## Selecting from crystals of space group I-42m by formation energy

Which of 9 crystals of space group I-42m has a formation energy of -1.644 eV/atom, within 0.070 eV/atom? To answer this, we calculate the formation energy with SevenNet-l3i5+D3(BJ) in SevenNet, one candidate at a time. Each candidate's volume per atom has been calculated before, and the values are summarised below.

\begin{tabular}{lr}
\hline
candidate & volume per atom (Å³) \\
\hline
NaLaTi2O6 & 11.53 \\
NaLaZr2O6 & 13.73 \\
YScAl2O6 & 9.74 \\
ZrHf2TiO8 & 10.99 \\
K3TaO8 & 15.31 \\
Rb3TaO8 & 16.98 \\
Cs3TaO8 & 19.34 \\
NaLaPb2O6 & 14.63 \\
LuScIn2O6 & 12.82 \\
\hline
\end{tabular}

For crystals of space group I-42m, a larger volume per atom has mostly gone together with a higher formation energy in earlier results. We use this to decide which candidate to try.

1. Our first choice is NaLaTi2O6, and its formation energy turns out to be -3.104 eV/atom.
2. As the value falls short of the target, a crystal with a larger volume per atom is chosen next. This is Rb3TaO8, at 16.98 Å³, and the result is -1.494 eV/atom.
3. Too high. K3TaO8, with a smaller volume per atom of 15.31 Å³, comes next. It yields -1.517 eV/atom.
4. This is above the target. A smaller volume per atom should help. NaLaPb2O6 has a volume per atom of 14.63 Å³, and its result is -1.647 eV/atom.

This crystal therefore meets the target, and the search stops after four runs.